Which pressure gives WMo3Se2S6 (Cm) a lattice parameter c of 5.5185 Å, within 0.0040 Å? Calculations with r2SCAN+D3(BJ) in VASP settle this. We can run the calculations only at 0, 1.5, 3 and 6 GPa.

At 0 GPa, the first calculation yields 5.5413 Å. So far the result is too high. We know that pressure usually shortens the lattice parameters, so the next run uses 1.5 GPa and gives 5.5185 Å. This lies within the tolerance, so the search stops here after two runs.